Which of 14 crystals that contain lead has a net spin moment per atom of 0.561 μB, within 0.030 μB? Candidates are calculated one by one with PBEsol in GPAW 26.7.0. The mean nearest-neighbour distance of every candidate is known from earlier calculations and listed below.

```
candidate           structure  mean nearest-neighbour distance (Å)
HfMnSi2Pb2               C2/m                               2.7021
CrPbO4                   Cmmm                               1.9494
Fe6Si3SnPb2              P3m1                               2.4195
CaFePbBiO6              F-43m                               2.0958
FePb2TeSe2               P3m1                               2.8493
RuPbO3       cubic perovskite                               2.1242
MnCo3Ge3Pb                 R3                               2.3867
VPbO3        cubic perovskite                               2.0873
TiFe2PbO6                  R3                               1.9891
Mn6GePb                 P-6m2                               2.4975
Fe2PbS3                  Cmcm                               2.3090
NiPbBi2O6                  R3                               2.1146
HfFe2PbO6                  R3                               2.0181
TiMnPb2O6               Fm-3m                               2.0753
```

For crystals that contain lead, a larger mean nearest-neighbour distance has mostly come with a larger net spin moment per atom in earlier results, and the choice uses this.

TiMnPb2O6 comes first, with a net spin moment per atom of 0.300 μB. Too low. A crystal with a larger mean nearest-neighbour distance comes next: Fe2PbS3, at 2.3090 Å. It gives 0.299 μB. Mean nearest-neighbour distance pointed one way, but the result for Fe2PbS3 went the other. The rule of thumb has limits. To bring the value up, the next candidate has a larger mean nearest-neighbour distance: Mn6GePb (2.4975 Å). It returns 1.200 μB. Linear estimate from the last two results: a mean nearest-neighbour distance near 2.3638 Å. Of the remaining candidates, MnCo3Ge3Pb, at 2.3867 Å, comes nearest. Result: 0.288 μB. A straight line through the last two results puts the target at a mean nearest-neighbour distance of about 2.4199 Å. Closest among those left is Fe6Si3SnPb2 (2.4195 Å), which gives 0.577 μB. That matches 0.561 μB within the tolerance, so this is the crystal.